This section describes how I searched 12 indium-doped crystals for a substitution energy of 0.8 eV (within 0.2 eV), computing the substitution energy for each candidate in turn with PBE+D3(BJ) in VASP.

Each candidate's change in volume per atom was already available from earlier calculations. I list them here.

```
candidate,crystal structure,defect,change in volume (%)
TiSnTe4,P3m1,"In-doped, cell of 24 atoms",-0.47
ZrPtSe4,P-3m1,"In-doped, cell of 24 atoms",2.93
W2Mo2Se5S3,P3m1,"In-doped, cell of 36 atoms",2.19
Al2PN,R3m,"In-doped, cell of 28 atoms",1.98
SnS2,CdI2 type,"In-doped, cell of 27 atoms",-2.13
CdCl2,R-3m,"In-doped, cell of 36 atoms",1.02
TaWS4,P-6m2,"In-doped, cell of 24 atoms",2.17
NbW2MoS8,P3m1,"In-doped, cell of 36 atoms",2.20
TaWSe2S2,P-6m2,"In-doped, cell of 24 atoms",2.37
Mo2SeS3,C2/m,"In-doped, cell of 24 atoms",3.19
SnO,P4/nmm,"In-doped, cell of 32 atoms",-1.08
HfSe2,CdI2 type,"In-doped, −1.5% biaxial strain in the (0001) plane, cell of 27 atoms",0.35
```

Among indium-doped crystals, a larger change in volume per atom has mostly gone with a higher substitution energy in earlier results, and I chose candidates accordingly. The substitution energy of In-doped Al2PN, the first candidate, is 2.2 eV. Since the result exceeds the target, the next candidate has a smaller change in volume per atom. I took In-doped CdCl2 (1.02 %) and obtained 0.9 eV. With this result, the crystal meets the target value 0.8 eV, and no further candidates were needed.